**Screening of crystals of three elements for a specified formation energy**

Which of 12 crystals of three elements comes to a formation energy of -2.368 eV/atom, within 0.100 eV/atom, was determined through successive LDA calculations in SIESTA, one candidate per run.

The table below gives the known mean atomic mass of every candidate.

```
candidate         structure  mean atomic mass (u)
WSnO5                Pmn2_1                    55
Ca2MgS3               P-3m1                    33
SiAs2O7              P6_3/m                    29
PtSeS                  P3m1                   102
ZrTaC2                 C2/m                    74
BePbN2                P-6m2                    61
PdPtSi2              P2_1/m                    89
TaPt3Se8               P2/m                   116
In2CuBi2               I4mm                   142
Ga3Pb2S2               R-3m                    98
Pt2TeS                  R3m                   137
KCuF3      cubic perovskite                    32
```

The choice was guided by earlier results for crystals of three elements, in which a higher mean atomic mass usually accompanied a higher formation energy. For Ga3Pb2S2, the first crystal calculated, the formation energy is -0.064 eV/atom. Too high a value calls for a lower mean atomic mass, so KCuF3, with 32 u, follows and gives -2.407 eV/atom. This crystal is therefore the one that was sought, and the search ended there.